### Finding the biaxial strain in the (0001) plane that gives LiTi2BiO6 (R3) the wanted volume per atom

I looked for the biaxial strain in the (0001) plane that brings the volume per atom of LiTi2BiO6 (R3) to 11.1 Å³, within 0.1 Å³, using PET-OMAD-S in UPET. The calculations can only be done at -1.5, 0, +1.5 and +3 %. Any answer has to come from that set.

Starting at 0 %, the result is 11.3 Å³.

The current value is too high, and stretching a crystal usually gives it more volume. That makes −1.5 % the sensible next step. It gave 11.1 Å³.

That sits within the tolerance of the target, so no further runs are needed. Total: two runs.